# Search over biaxial strain in the (010) plane for a target density in Ga2InAs3 (Imm2)

The target is a density of 5.125 g/cm³ ± 0.005 g/cm³ for Ga2InAs3 (Imm2). The biaxial strain in the (010) plane is varied, and each setting is evaluated with PBE in GPAW 26.7.0. The runs are restricted to the settings -0.5, 0, +0.5 and +1 %.

The search was started at 0 %, where a value of 5.158 g/cm³ was obtained. As the result is too high and stretching a crystal usually lowers its density, the search was moved accordingly. With +1 %, 5.087 g/cm³ was obtained. From a straight line through the last two points, the target is expected at approximately +0.46 %, so the nearest available setting, +0.5 %, was used next, giving 5.122 g/cm³. This is within the tolerance of the target, and the search was ended after three runs.